The target is a mean nearest-neighbour distance of 2.1733 Å for YSc2N3 (I4/mmm), with a tolerance of 0.0020 Å. Runs with AM05 in SIESTA 5.4.2 are made at different values of the biaxial strain in the (110) plane until it is met. Runs can be carried out at -2.25, -1.5, -0.75 and 0 %, and at no other setting.

Starting at 0 %, the calculation returns 2.2144 Å. So far the value is too high. The relevant fact is that stretching a crystal usually moves its atoms apart. Accordingly, -0.75 % is tried next. Its result is 2.2004 Å.

Drawing a straight line through the two latest points places the target near -2.20 %. The run is made at -2.25 %, the nearest available setting, and gives 2.1731 Å. This result is within the tolerance. No further run is needed.